Runs with PBE in GPAW are used to find a crystal with a density of 5.224 g/cm³, within 0.070 g/cm³. There are 9 crystals of space group Ibam to choose from, and they are calculated one at a time. The candidates and their known mean atomic mass are listed below.

```
candidate	mean atomic mass (u)
Sr2CdP2	69.9
Sr2ZnP2	60.5
LiGaSe2	58.7
Rb2MnTe2	96.2
Cs2CoS2	77.8
KAuS5	56.6
Rb2MnSe2	76.8
Rb2MnS2	58.0
Sr2ZnBi2	131.7
```

For crystals of space group Ibam, earlier results link mean atomic mass and density. A higher value of one mostly comes with a higher value of the other. The choice of candidates follows this. Candidate 1 is Rb2MnSe2, with a density of 3.736 g/cm³. This is below the target. The next crystal is Sr2ZnBi2, whose mean atomic mass of 131.7 u is higher. It gives 6.369 g/cm³. This is above the target. The next crystal is Rb2MnTe2, whose mean atomic mass of 96.2 u is lower. It gives 3.923 g/cm³. This search found no crystal that meets the target of 5.224 g/cm³. After three runs, the expected mean atomic mass lies between 96.2 u and 131.7 u. None of the candidates not yet tried has a value there. The closest result came from Sr2ZnBi2, at 6.369 g/cm³.